For Nb2V2WC5 (R-3m) I wanted the biaxial strain in the (0001) plane at which the volume per atom reaches 10.074 Å³, within 0.020 Å³. I searched for it with PBEsol calculations in VASP 6.6.1. The settings are limited to -2, -1, 0, +1 and +2 %, so any run has to use one of them.

The first run, at 0 %, gave 9.974 Å³. At this point the result was too low. It is known that stretching a crystal usually gives it more volume, and that told me which side to search on. The next setting was +1 %, with a result of 10.087 Å³. Since this lies within the tolerance, no further runs were needed. The search took two runs in total. Exactly 10.074 Å³ would be reached at about +0.88 %, by interpolation between the runs.